# Control of density in TiNbSi4 (F222) by strain along [001] under uniaxial stress

At which strain along [001] under uniaxial stress does the density of TiNbSi4 (F222) come to 5.019 g/cm³, within 0.005 g/cm³? Calculations with PBEsol, performed in VASP, are used to answer this. Calculations are available only at the following settings: -1.5, -0.75, 0, +0.75 and +1.5 %.

The first run, at -0.75 %, gives 4.994 g/cm³.

With the result too low, the next setting is chosen on the side indicated by physics: stretching a crystal usually lowers its density. The run at -1.5 % returns 5.018 g/cm³. This is within the tolerance of the target, and the search ends.